The aim of this search is to find the biaxial strain in the (0001) plane at which the volume per atom of Hg5TeSeS3 (R3m) reaches 26.81 Å³, within 0.09 Å³. The question is answered with PBEsol calculations in VASP. The calculations are possible at the settings -4.5, -3, -1.5 and 0 % and at no others.

The first calculation, at 0 %, gives 27.91 Å³. So far the value is too high. Since stretching a crystal usually gives it more volume, the next setting should lie on the side that corrects this, and -3 % was chosen. It gave 27.00 Å³. The direction of the last step was right, but its size was not sufficient. At -4.5 %, further along, the calculation gives 26.55 Å³. Since the target of 26.81 Å³ falls between the results for -4.5 % and -3 %, and these are neighbouring settings, no setting in between is available to try. Neither result is within the tolerance, so the search stops here. The better of the two is -3 %, with 27.00 Å³, and interpolating linearly gives about -3.6 % as the point where the target would be met.

The following table gathers the runs described above and gives them in the order in which they were done.

\begin{tabular}{lr}
\hline
strain (\%) & volume per atom (Å³) \\
\hline
0 & 27.91 \\
-3 & 27.00 \\
-4.5 & 26.55 \\
\hline
\end{tabular}